Runs with r2SCAN in the unnamed code are to find the biaxial strain in the plane normal to [001] at which the pressure of ZnS (wurtzite) is −2.3 GPa, within 0.1 GPa. Choice of setting is restricted to +0.45, +0.59, +2.28 and +3.15 %.

Start at +0.45 %, giving −0.5 GPa.

Value too high. Because stretching a crystal lowers the pressure in it, the search moves to +0.59 %. Result: −0.6 GPa.

A straight line through the last two runs reaches the target near +2.97 %. The nearest available setting is +3.15 %, which gives −3.0 GPa.

The last two points, joined by a straight line, give about +2.40 %. Closest available is +2.28 %, giving −2.3 GPa.

The target of −2.3 GPa is met within tolerance, so the search stops here.